This section searches 12 crystals with the cubic perovskite structure for a Young's modulus of 63.7 GPa, with a tolerance of 10.0 GPa. The Young's modulus is calculated for each candidate in turn, with r2SCAN in the unnamed code. The following values of mean nearest-neighbour distance come from earlier calculations on the candidates.

```
candidate  mean nearest-neighbour distance (Å)
CsPbBr3                                   3.21
KTaO3                                     2.16
AlInO3                                    1.98
PbZrO3                                    2.25
BaTiO3                                    2.16
AlBiO3                                    2.03
BaTaO3                                    2.22
SnPbO3                                    2.21
AlRuO3                                    1.99
BaRuO3                                    2.18
KCdF3                                     2.37
KPdF3                                     2.29
```

Among crystals with the cubic perovskite structure, a larger mean nearest-neighbour distance has mostly gone with a lower Young's modulus in earlier results, and the search uses this as a guide.

Starting with BaRuO3, the Young's modulus comes out at 255.8 GPa. Since the value is too high, the search turns to a larger mean nearest-neighbour distance, choosing KCdF3 (2.37 Å). It gives 64.5 GPa. That matches the target of 63.7 GPa, and the search stops with this crystal.